This search looks for the share of Au replaced by Ag that gives AuPt (P4/mmm) a density of 17.526 g/cm³, allowing 0.200 g/cm³. All runs are done in VASP 6.6.1 with PBEsol. The available settings are restricted to 0, 16.7, 66.7, 83.3 and 100 %.

The first run, at 83.3 %, gives 16.753 g/cm³. The result falls short of the target, and one run gives no direction. The second run, at 16.7 %, yields 19.664 g/cm³.

A straight line through the last two runs reaches the target at about 66 %. The nearest available setting is 66.7 %, which gives 17.489 g/cm³. That lies within the tolerance, so no further run is needed. Total: three runs.